### The biaxial strain in the (001) plane at which SnO2 (rutile) attains a prescribed Poisson's ratio

The target is a Poisson's ratio of 0.328 for SnO2 (rutile), with a tolerance of 0.001. The biaxial strain in the (001) plane is varied between runs, each calculated with PBEsol in Quantum ESPRESSO. At settings other than -2.4, -1.6, -0.8 and 0 %, no runs could be done.

The calculation at 0 % serves as a starting point and gives 0.302. Since the search began at an end of the range and the result there is too low, only one side of the range is left to examine. The calculation at -0.8 % gives 0.310.

A linear estimate from the last two results places the target near -2.60 %. The run is made at -2.4 %, the closest available setting, and yields 0.328. This result is close enough to the target of 0.328, so the search stops here, after three runs in total.